At which pressure does the lattice parameter c of MgSc2GeO6 (P2_1/c) equal 8.96 Å, within 0.02 Å? Calculations with PBEsol in the unnamed code settle it. The search is limited to 0, 5, 10 and 15 GPa. Runs cannot be made at any other setting.

The search starts at 15 GPa. The result is 8.67 Å. The value so far is too low. It is known that pressure usually shortens the lattice parameters. The next setting is therefore 10 GPa. It gives 8.76 Å.

A straight line through the last two runs reaches the target at about -1.1 GPa. The nearest available setting is 0 GPa. It gives 8.97 Å. That is close enough to 8.96 Å. No further runs are needed.

The runs above are summarized in the table below. They are listed in the sequence in which they were run.

```
pressure (GPa)	c (Å)
15	8.67
10	8.76
0	8.97
```